Finding the strain along [100] under uniaxial stress that gives NbW2CN2 (Amm2) the wanted mean nearest-neighbour distance

For NbW2CN2 (Amm2), the mean nearest-neighbour distance should come to 2.1818 Å, within 0.0010 Å, and the task is to find the strain along [100] under uniaxial stress that does this. Calculations are made with PBEsol in VASP 6.6.1. The calculations can be set up at -3, -2, -1 and 0 %, and at no other settings.

First run: at 0 %, the value is 2.1849 Å.
The value so far is too high. Since stretching a crystal usually moves its atoms apart, the next run moves to −1 %, which gives 2.1780 Å.
Result: no suitable setting. −1 % and 0 % are adjacent, and the target of 2.1818 Å falls between their values, though neither is within the tolerance. Of the two, 0 % is closer, giving 2.1849 Å. Linear interpolation suggests the target would be met at about −0.4 %.